Here the task is to find, among 10 titanium-doped crystals, a crystal whose substitution energy is 0.799 eV, with a tolerance of 0.080 eV. Each candidate is calculated separately with r2SCAN, running VASP. Here is the change in volume per atom of each candidate, as found in earlier calculations.

```
candidate   crystal structure                      defect  change in volume (%)
TaNb2C3                 P-3m1  Ti-doped, cell of 24 atoms                -0.735
ScAlN2                     Cm  Ti-doped, cell of 24 atoms                -1.520
LiSc2Pt               Heusler  Ti-doped, cell of 32 atoms                -0.901
AlAgS2                  I-42d  Ti-doped, cell of 32 atoms                 0.918
AgGaS2                  I-42d  Ti-doped, cell of 32 atoms                 0.617
YScAlN3                    Cm  Ti-doped, cell of 24 atoms                -1.608
LuH2                 fluorite  Ti-doped, cell of 24 atoms                -4.358
ScTe                NiAs type  Ti-doped, cell of 36 atoms                -0.356
Zr2TaNbN4                Pmm2  Ti-doped, cell of 32 atoms                -0.507
W2MoSi4Ge2               Fmm2  Ti-doped, cell of 27 atoms                 0.454
```

Earlier results tell me that, for titanium-doped crystals, the substitution energy mostly goes down when the change in volume per atom goes up. This guides which candidate I try next. To begin, I calculate Ti-doped TaNb2C3 and obtain a substitution energy of -0.913 eV. The value falls short, so I look for a smaller change in volume per atom and pick Ti-doped LuH2, at -4.358 %. Its result is 1.196 eV. That is too high, so I turn to a crystal with a larger change in volume per atom: Ti-doped YScAlN3, at -1.608 %. It gives 0.806 eV. The crystal I was looking for is Ti-doped YScAlN3, with 0.806 eV.